For Sr2IrS2O2 (I4/mmm) we search for the pressure that gives a lattice parameter a of 4.025 Å within 0.003 Å. Each run is a PBEsol calculation in Quantum ESPRESSO 7.5. The setup allows runs at 0, 2.5, 5 and 7.5 GPa and at nothing in between.

At 0 GPa the result is 4.051 Å. The value so far is too high. Since pressure usually shortens the lattice parameters, the next setting to try is 2.5 GPa, which gives 4.026 Å. This is within the tolerance, and the search is complete after two runs.